The question is at which biaxial strain in the (100) plane the band gap of BeO (P4_2/mnm) reaches 7.82 eV, within 0.02 eV. We answer it with SCAN calculations in VASP 6.6.1. Keep in mind that calculations are possible at 0, +1, +2 and +3 % and at no other settings.

We start at 0 % and obtain 8.11 eV. Because the opening run was made at an extreme setting and already gave a value that is too high, the search can only move in one direction. We continue with +2 %, which yields 7.83 eV. This lies within the tolerance around the target of 7.82 eV, so the search ends after two runs.